Target: a band gap of 2.71 eV for Zr3GeO8 (I-42m), within 0.20 eV. The setting to vary is the share of Zr replaced by Sn. All runs use HSE06@PBE in GPAW 26.7.0. The crystal structures were relaxed beforehand with PBEsol. Settings are fixed in advance. They are 0, 33.3, 66.7 and 100 %, and runs are possible at these only.

The search starts at 0 %. The result is 6.14 eV. No setting lies past the one used first. That first value was too high. The search can therefore move in one direction only. It moves to 33.3 %, which gives 4.25 eV. A straight line through the last two runs reaches the target at about 60 %. The nearest available setting is 66.7 %. It gives 3.90 eV. The target is still ahead in the same direction. The next setting is 100 %. It yields 2.63 eV. The run at 100 % gives 2.63 eV. That meets the target of 2.71 eV. The search took four runs. Interpolated between the runs, the value would be exactly 2.71 eV at about 97.9 %.